It was to be found which of 16 crystals of space group P-4m2 reaches an effective electron mass of 0.24 mₑ, within 0.04 mₑ. For this, the candidates were calculated one at a time with GLLB-SC, using GPAW. Structural relaxation had been carried out beforehand with PBEsol. Earlier calculations have already provided the minimum direct gap of every candidate. These values are listed here:

```
candidate   minimum direct gap (eV)
MgHgS2                         2.44
ZrHfO4                         7.51
ScAlN2                         5.22
ZnHgS2                         1.47
ZnCd2HgTe4                     0.89
CdZnS2                         2.81
ZrHfN2F2                       6.30
GaInP2                         1.85
CdHgS2                         1.11
ZnPbS2                         2.51
ScGaN2                         4.31
ZnCd2HgS4                      1.78
BeHgS2                         2.25
ZrGeO4                         2.86
AlBN2                          5.37
ZnCd2HgSe4                     0.87
```

Among crystals of space group P-4m2, earlier results indicate that the effective electron mass is mostly larger where the minimum direct gap is larger. This served as a guide in the search. The search was started with AlBN2, which gave 0.45 mₑ. Too high a result was obtained, and the next candidate, ScGaN2, was picked for its smaller minimum direct gap of 4.31 eV. Its result is 0.31 mₑ. To bring the result down, ZrGeO4 was taken next, as its minimum direct gap of 2.86 eV is smaller. It gave 0.33 mₑ. For ZrGeO4, the result went the wrong way, which shows that the minimum direct gap does not decide everything. The search was continued from there. To bring the result down, ZnPbS2 was taken next, as its minimum direct gap of 2.51 eV is smaller. It gave 0.37 mₑ. Against the rule of thumb, ZnPbS2 took the result further from the target. Evidently the minimum direct gap is not the only thing that matters, and the search went on. To bring the result down, GaInP2 was taken next, as its minimum direct gap of 1.85 eV is smaller. It gave 0.12 mₑ. The last two results, joined by a straight line, reach the target at a minimum direct gap of about 2.17 eV. The candidate nearest to this, BeHgS2 (2.25 eV), gave 0.21 mₑ. With this value the target of 0.24 mₑ is reached within the tolerance, and this crystal was taken as the answer after six runs.